Looking through crystals of four elements for a suitable volume per atom

This part looks for a crystal among 11 crystals of four elements whose volume per atom is 14.8 Å³, with a tolerance of 0.5 Å³. Candidates are calculated one after the other with PET-OMat-S, using UPET.

The following table gives the mean atomic mass of all candidates, which is known beforehand.

```
candidate    structure  mean atomic mass (u)
AlAuHg2S4        I-42m                  94.2
TiCoPtMo         F-43m                  99.5
CuAgPdSn          P2_1                  99.1
Zr2NbVO8          Cmm2                  37.9
BaSrRhO4          I4mm                  56.0
Y8Bi3SbS6        P-6m2                  91.8
Fe5Co2Ni2Pd     P4/mmm                  62.1
CoNi2PtSi4          Pm                  60.5
Zr3HfTi2N4          Cm                  60.4
TiNbCrN3          Imm2                  39.1
ZrHf2SiC2         P3m1                  83.4
```

Earlier results for crystals of four elements show that those with a higher mean atomic mass mostly also have a larger volume per atom. This was used to guide the choice of candidates. Zr2NbVO8 is calculated first, with a result of 12.4 Å³. Since the result is below the target, a crystal with a higher mean atomic mass is chosen next. This is BaSrRhO4, whose mean atomic mass is 56.0 u, and it gives 14.9 Å³. This is within the tolerance of the target, so this crystal is the one that was looked for.